# Volume per atom of K2GeSnCl6 (P4/mmm) as a function of pressure

We search for the pressure that brings the volume per atom of K2GeSnCl6 (P4/mmm) to 25.91 Å³. The tolerance is 0.30 Å³. All runs use PBEsol in VASP. The settings available for runs are 0, 2, 4, 6 and 8 GPa, and no others.

At 0 GPa, the first run yields 30.32 Å³. The value so far is too high. We know that pressure lowers the volume per atom. This points to 2 GPa as the next setting. It gives 28.43 Å³. The last two runs, joined by a straight line, hit the target near 4.7 GPa. The closest available setting is 4 GPa, which gives 27.00 Å³. A straight line through the two latest points suggests 5.5 GPa. Running at 6 GPa, as close as the settings allow, gives 25.87 Å³. The result lies within the tolerance. No further runs are needed.

The table gives each run in the sequence in which it was done.

| pressure (GPa) | volume per atom (Å³) |
|---|---|
| 0 | 30.32 |
| 2 | 28.43 |
| 4 | 27.00 |
| 6 | 25.87 |